The aim was to identify the biaxial strain in the (111) plane at which SrTiO3 (cubic perovskite) has a mean nearest-neighbour distance of 2.1165 Å, within 0.0010 Å. To this end, PET-OMAD-S calculations were carried out with UPET. The search is limited to the values -0.75, 0, +0.75 and +1.5 %, at which calculations can be performed.

A first run at 0 % gave 2.1059 Å.
The value obtained so far was too low. Since stretching a crystal usually moves its atoms apart, the search moved to +0.75 %, which gave 2.1111 Å.
A linear estimate based on the last two results places the target near +1.53 %. The closest available setting is +1.5 %, at which 2.1166 Å was obtained.
The target of 2.1165 Å is thus met within the tolerance, and the search was concluded after three runs.